## Determining the biaxial strain in the (001) plane needed for a given volume per atom of BaAl4 (I4/mmm)

Here the aim is to adjust the biaxial strain in the (001) plane until the volume per atom of BaAl4 (I4/mmm) comes within 0.050 Å³ of 23.287 Å³. Each run is a calculation with r2SCAN in VASP 6.6.1. The calculations can be carried out only at the following settings: -1.5, -0.75, 0, +0.75 and +1.5 %.

At 0 %, the calculated value is 23.554 Å³. The value so far is too high. We know that stretching a crystal usually gives it more volume, so the next setting to try is −0.75 %. It gives 23.302 Å³. The result meets the target of 23.287 Å³ within the tolerance, and no further runs are needed.